The question is which share of V replaced by Hf brings the density of states near the Fermi level of TiV3Mo8 (P-4m2) to 0.56 states/eV per atom, within 0.02 states/eV per atom. Each run uses r2SCAN in VASP. Only the settings 0, 33.3, 66.7 and 100 % are available for runs.

A first calculation at 33.3 % yields 0.89 states/eV per atom. This is above the target. To find the direction, a second run follows at 0 %, giving 0.93 states/eV per atom. The last step went the wrong way, so 66.7 %, on the other side, is next. It gives 0.64 states/eV per atom. On a straight line through the last two points, the target lies at about 85 %. A run at the nearest setting, 100 %, gives 0.56 states/eV per atom. That is close enough to 0.56 states/eV per atom, within tolerance, so no further run is made.